The target was a volume per atom of 11.76 Å³ for MnCoNi6 (P4/mmm), within 0.03 Å³, reached by varying the share of Ni replaced by Fe. The calculations used MEAM in LAMMPS. Runs were possible only at 0, 16.7, 50 and 83.3 %.

At 50 %, the first run gave 11.56 Å³.

One run below the target left the direction open, so the next was made at 83.3 %. It gave 11.74 Å³.

This was within the tolerance, and the search for 11.76 Å³ ended after two runs.